Which of 11 single layers has an effective hole mass of 0.203 mₑ, within a tolerance of 0.020 mₑ? To answer this, the effective hole mass is computed for each candidate in turn with PBEsol in CP2K.

Previous calculations have established the minimum direct gap of each candidate, and these values are summarized in the table.

| candidate | minimum direct gap (eV) |
|---|---|
| Sn2AsPCl2 | 1.5 |
| BiSbS3 | 1.2 |
| BiSbTe3 | 1.0 |
| Sn2PNCl2 | 0.7 |
| WMoSeS3 | 1.8 |
| Sn3Se2S4 | 0.9 |
| BiSbSe3 | 1.1 |
| Sn2SbPCl2 | 0.8 |
| Mo3Se2S4 | 1.7 |
| Sn2BiPCl2 | 0.3 |
| GaS | 2.7 |

The choice of candidates rests on earlier findings for single layers, according to which their minimum direct gaps and effective hole masses mostly increase together.

The search begins with Mo3Se2S4, for which the calculation gives 0.611 mₑ.

The value lies above the target. The next candidate is therefore Sn2AsPCl2, with a smaller minimum direct gap of 1.5 eV, and its calculation yields 0.210 mₑ.

With this value the search is complete, as this crystal meets the requirement.